A step-by-step search among crystals that contain germanium for a target minimum direct gap

The target is a minimum direct gap of 1.27 eV, with a tolerance of 0.06 eV. There are 12 crystals that contain germanium to choose from. We calculate them one at a time, with GFN1-xTB in tblite.

For each candidate, the mean nearest-neighbour distance has been calculated before. These values are collected below.

```json
[
  {"candidate": "HfSi4GeN8", "structure": "F-43m", "mean nearest-neighbour distance (Å)": 1.93},
  {"candidate": "ZrSi4GeN8", "structure": "Pm", "mean nearest-neighbour distance (Å)": 1.78},
  {"candidate": "Si5Ge6Sn", "structure": "C2", "mean nearest-neighbour distance (Å)": 2.47},
  {"candidate": "SiGe2", "structure": "Cmcm", "mean nearest-neighbour distance (Å)": 2.46},
  {"candidate": "Si2GeN4", "structure": "Imma", "mean nearest-neighbour distance (Å)": 1.85},
  {"candidate": "Ge3SnC4", "structure": "P3m1", "mean nearest-neighbour distance (Å)": 1.95},
  {"candidate": "Si4Ge5Pb", "structure": "I-4m2", "mean nearest-neighbour distance (Å)": 2.50},
  {"candidate": "TiSi4GeN8", "structure": "I-4", "mean nearest-neighbour distance (Å)": 1.77},
  {"candidate": "Si4Ge5Sn", "structure": "I-4", "mean nearest-neighbour distance (Å)": 2.47},
  {"candidate": "Si5Ge3", "structure": "P-43m", "mean nearest-neighbour distance (Å)": 2.44},
  {"candidate": "Si5Ge3", "structure": "Cmm2", "mean nearest-neighbour distance (Å)": 2.44},
  {"candidate": "Si3Ge2", "structure": "R3m", "mean nearest-neighbour distance (Å)": 2.45}
]
```

Earlier work on crystals that contain germanium gives us a hint. If the mean nearest-neighbour distance is larger, the minimum direct gap is mostly smaller. We follow this hint when choosing.

The search starts at TiSi4GeN8. There the minimum direct gap is 1.42 eV.

This result is too high. So we pick a crystal with a larger mean nearest-neighbour distance. We choose Si2GeN4, whose mean nearest-neighbour distance is 1.85 Å. It gives 1.29 eV.

This crystal fits. The search is over.